The minimum direct gap of crystals of two elements: a search for a given value

The question was which of 12 crystals of two elements had a minimum direct gap of 2.32 eV, within 0.20 eV. The minimum direct gap was calculated for one candidate at a time with r2SCAN in VASP. Relaxation of the crystal structures had been carried out beforehand with PBE.

Each candidate's mean atomic mass was available in advance and is shown in the table below.

| candidate | structure | mean atomic mass (u) |
|---|---|---|
| Ta2O5 | Cmmm | 63 |
| RuAs2 | Pnnm | 84 |
| SiO2 | I-42d | 20 |
| MgTe | P6_3mc | 76 |
| CdO | P4_2/mnm | 64 |
| WO3 | ReO3 type | 58 |
| GeTe | rock salt | 100 |
| HfO2 | P4_2/mnm | 70 |
| SiO2 | I4_1/amd | 20 |
| SiO2 | I-4 | 20 |
| TlCl | rock salt | 120 |
| AlH3 | Pnnm | 8 |

For crystals of two elements, a higher mean atomic mass had mostly coincided with a smaller minimum direct gap in earlier results, so candidates were selected with this in mind.

Starting with GeTe, the minimum direct gap was found to be 0.23 eV.

To bring the value up, the search moved to a lower mean atomic mass: HfO2, with 70 u, gave 4.37 eV.

Based on a linear estimate from the last two results, the target corresponded to a mean atomic mass of about 85 u. Next came RuAs2, the nearest remaining candidate (84 u), which gave 0.92 eV.

A straight line through the last two results placed the target at a mean atomic mass of about 78 u. Of the remaining candidates, MgTe came nearest, with 76 u, and gave 3.02 eV.

The search ended without a match. Based on the results and the rule that guided the search, the wanted crystal should have had a mean atomic mass between 76 u and 84 u, but none of the untried candidates fell in that range. The closest result was that of MgTe, at 3.02 eV.